**Adjusting the share of Zn replaced by Pb to set the volume per atom of ZnTe (zinc blende)**

We sought the share of Zn replaced by Pb at which ZnTe (zinc blende) had a volume per atom of 46.183 Å³, within 0.900 Å³, and answered the question with PBEsol in the unnamed code. Only the settings 0, 25, 50, 75 and 100 % were open to calculation.

Starting at 0 %, the calculation gave 27.898 Å³. A value that was too low came from the first run, which had used the outermost setting. This left settings on a single side, and the run with 50 % that came next gave 36.005 Å³. The previous step had fallen short of the target while going in the right direction, so 75 % was taken next. It gave 41.232 Å³. The last two runs, joined by a straight line, pointed to about 99 %. The next run was therefore made at 100 %, the nearest setting available, and gave 46.769 Å³. With 46.769 Å³ at 100 %, the target was met, and no further runs were needed. The search had taken four runs.